Using PET-OMat-S in UPET, we calculate the density of Mg3Cd4Te6Se (Cm) at several values of the biaxial strain in the (001) plane until it reaches 4.737 g/cm³, within 0.008 g/cm³. Here the available settings are -2, -1, 0, +1 and +2 %, and results exist for no others.

At +2 %, the first run gives a value of 4.620 g/cm³. As the value we have is too low, we use the fact that stretching a crystal usually lowers its density to decide where to go next. This points to 0 %, for which the calculation gives 4.700 g/cm³. A linear estimate based on the last two runs gives about -0.9 %. The nearest possible setting, -1 %, yields 4.742 g/cm³. With this result inside the tolerance, the search is finished.